Strain along [111] under uniaxial stress as a means of setting the density of ZnAg (CsCl type)

Using the unnamed code at the r2SCAN level, we search for the strain along [111] under uniaxial stress at which ZnAg (CsCl type) attains a density of 9.17 g/cm³, to within 0.01 g/cm³. The settings considered here are limited to -1, 0, +1 and +2 %.

An initial run at +1 % yields 9.23 g/cm³. The present value is too high. Because stretching a crystal usually lowers its density, the appropriate next setting is +2 %, and this yields 9.17 g/cm³. As this matches 9.17 g/cm³ within the tolerance, the procedure is complete after two runs.